The exercise asked at which biaxial strain in the (0001) plane the density of ScIn3O6 (R3) reached 6.266 g/cm³, within 0.010 g/cm³. Calculations with PBEsol in VASP were used to answer it. Runs could be carried out only at -1.5, 0, +1.5 and +3 %, so the search was restricted to these settings.

At 0 %, the first calculation gave 6.449 g/cm³. At this stage the value was too high. It is known that stretching a crystal usually lowers its density. The search therefore continued with +1.5 %, and the result was 6.359 g/cm³.

A straight line through the last two runs reached the target at about +3.1 %. The nearest available setting was +3 %, which gave 6.268 g/cm³. This fell within the tolerance, so the search was complete after three runs.

All runs from this exercise are collected in the following table in the order in which they were made.

```
strain (%)  density (g/cm³)
0                     6.449
1.5                   6.359
3                     6.268
```